**Finding the pressure at which GeC (P3m1) reaches a target lattice parameter a**

Problem: for GeC (P3m1), which pressure brings the lattice parameter a to 3.191 Å within 0.005 Å? Each trial is a PET-OMat-S calculation in UPET 0.3.1. We may compute the crystal at 0, 5, 10 and 20 GPa and at no other setting.

At 5 GPa, the first run gives 3.221 Å. The value is too high. We know that pressure usually shortens the lattice parameters, so 10 GPa is the setting to try, and it yields 3.193 Å. The result meets the target 3.191 Å within the tolerance, so no further run is needed.